### Step by step: choosing the biaxial strain in the (100) plane for a wanted maximum atomic spin moment in TiTaO4 (Cmmm)

In this example, the question is at which biaxial strain in the (100) plane the maximum atomic spin moment of TiTaO4 (Cmmm) reaches 0.477 μB, within 0.007 μB. To answer it, we run calculations with WC in SIESTA 5.4.2. The structures used here were relaxed beforehand with a different method, PBE. In this tutorial, the only settings we can run are -1.5, -0.75, 0, +0.75 and +1.5 %.

Starting at +1.5 %, the result is 0.529 μB. Because we started at an extreme setting and the result was too high, there is only one direction left to go. Next comes +0.75 %, which gives 0.493 μB. We are moving the right way but have not arrived. A run further on, at -0.75 %, gives 0.417 μB. Between -0.75 % and +0.75 % the result crosses the target. A run at 0 %, inside that range, gives 0.457 μB. No setting gives a result within the tolerance. The two neighbours 0 % and +0.75 % have results on either side of the target of 0.477 μB, and +0.75 % is the closer of them with 0.493 μB. A straight line between the two results would meet the target at about +0.42 %.